To find at which biaxial strain in the (001) plane the volume per atom of GaCuSe2 (I-42d) comes to 22.74 Å³, within 0.01 Å³, we ran calculations with PBE in the unnamed code. Only the settings 0, +0.5, +1 and +1.5 % can be used for the calculations.

At 0 %, the first calculation gives 22.64 Å³. With the result too low, the choice of the next setting follows from the fact that stretching a crystal usually gives it more volume. Running +0.5 % gives 22.74 Å³. With this result inside the tolerance, the search for 22.74 Å³ is complete after two runs.